Among 13 crystals of space group P3m1, we search for one with a Grüneisen parameter of 1.149, within 0.030, calculating each candidate in turn with PBEsol in Quantum ESPRESSO.

From earlier calculations, the Debye temperature of each candidate is known. The values are as follows.

| candidate | elastic Debye temperature (K) |
|---|---|
| ScAl2N3 | 628.7 |
| Al2PN | 607.4 |
| InAlN2 | 527.9 |
| HgCdTe2 | 143.2 |
| CdHgS2 | 185.3 |
| BaAlGeH | 346.2 |
| MgCdSeS | 224.8 |
| ZnHgS2 | 225.3 |
| CaAlSiH | 534.2 |
| MgZn2O3 | 432.5 |
| CdHgSeS | 169.1 |
| ZnCdTe2 | 183.9 |
| YScGaN3 | 546.9 |

For crystals of space group P3m1, earlier results link the two properties: where the Debye temperature is higher, the Grüneisen parameter is mostly larger too. That pattern steers the search.

1. ZnHgS2 goes first, with a Grüneisen parameter of 0.443.
2. Since the value lies below the target, we choose CaAlSiH for its higher Debye temperature, 534.2 K. Its result is 1.157.

That matches the target of 1.149, and the search ends after two runs.